### Finding the biaxial strain in the (001) plane at which GaP (zinc blende) reaches a target isotopically pure lattice thermal conductivity at 300 K

Using VASP with PBEsol, the search determines the biaxial strain in the (001) plane at which the isotopically pure lattice thermal conductivity at 300 K of GaP (zinc blende) equals 123.84 W/(m K), within a tolerance of 1.00 W/(m K). No runs can be made between the listed settings, which are -0.8, 0, +0.8 and +1.6 %.

A first calculation at 0 % yields 117.50 W/(m K). The value lies below the target. Since one run alone does not reveal the direction, a second run is made at +0.8 %, which gives 112.12 W/(m K). From the last two points, a linear estimate places the target at roughly -0.94 %. The run at -0.8 %, the closest setting on offer, returns 124.43 W/(m K). Since the result falls inside the tolerance, the search is complete after three runs.